For CaHgP (P-62m) I look for the share of P replaced by As at which the lattice parameter a comes to 7.636 Å, within 0.010 Å, using PET-MAD-S 1.6 calculations in UPET. I can only run the calculation at 0, 33.3, 66.7 and 100 %, so I will restrict the search to these settings.

Starting at 0 %, I find 7.535 Å. Since the first run sat at the edge of the range and fell short, I can only move in one direction. I take 33.3 % and obtain 7.606 Å. The last step went the right way but not far enough, so I go on to 66.7 %. This gives 7.657 Å. Between 33.3 % and 66.7 % there is no further setting to try, and the target 7.636 Å lies between their results. Neither result is within the tolerance. I take 66.7 % as the closest, giving 7.657 Å, and estimate by a straight line that 53 % would hit the target.

The next table gathers the runs described so far, listed in the order I ran them.

```
share replaced (%)  a (Å)
0                   7.535
33.3                7.606
66.7                7.657
```